At which pressure does the minimum direct gap of WO3 (P6/mmm) come to 2.504 eV, within 0.004 eV? The following runs with HSE06 in the unnamed plane-wave code settle this. All structures were first relaxed with PBEsol and then used as they were. Only the settings 0, 1.5, 3 and 6 GPa can be used for runs.

The first run, at 0 GPa, gives 2.473 eV. With the first result too low and the first setting already at the edge of the range, there is only one direction left to search. Running 1.5 GPa next gives 2.496 eV. The result moved toward the target without reaching it, so the next run goes further, to 3 GPa, and gives 2.518 eV. No available setting meets the tolerance. The neighbouring settings 1.5 GPa and 3 GPa bracket the target of 2.504 eV, yet both miss it. Of these, 1.5 GPa comes closest with 2.496 eV. Interpolating linearly between their results puts the target at about 2.0 GPa.